# Identifying a crystal with a given effective electron mass among crystals that contain tin

The task is to find, among 12 crystals that contain tin, a crystal whose effective electron mass is 0.414 mₑ, within 0.020 mₑ. Each candidate is calculated in turn with PBEsol as implemented in VASP 6.6.1. As a starting point, the table below gives the band gap of each candidate, taken from earlier calculations.

| candidate | structure | band gap (eV) |
|---|---|---|
| Zr2GeSnO8 | Cmm2 | 2.492 |
| GeSnSe3S | P1 | 1.314 |
| Ba3SnS5 | I4/mcm | 1.578 |
| MgSn3O4 | P-1 | 0.972 |
| CsNaSn2Cl6 | P4/mmm | 0.546 |
| MgZnSnSe4 | Ama2 | 1.132 |
| GeSn3O8 | C2/m | 0.877 |
| CaSn2PbO6 | Pmm2 | 1.381 |
| ScTaSn2O6 | Amm2 | 2.208 |
| HfSnO4 | Pmma | 2.880 |
| Si5SnC6 | R3 | 2.224 |
| SiSnC2O8 | Imm2 | 2.231 |

In crystals that contain tin, as earlier results show, those with a larger band gap mostly also have a larger effective electron mass. The search is directed accordingly.

1. For MgZnSnSe4, the first candidate, the effective electron mass comes out as 0.152 mₑ.
2. This is too low, so a crystal with a larger band gap comes next: ScTaSn2O6, whose band gap is 2.208 eV. It gives 0.364 mₑ.
3. The last two results define a straight line that reaches the target at a band gap of about 2.462 eV. The nearest candidate still available is Zr2GeSnO8, with 2.492 eV, and its result is 0.630 mₑ.
4. A straight line through the last two results puts the target at a band gap of about 2.261 eV. Of the crystals left, SiSnC2O8 comes nearest, with 2.231 eV, and gives 0.408 mₑ.

With this result, the crystal sought has been found, after four runs in total.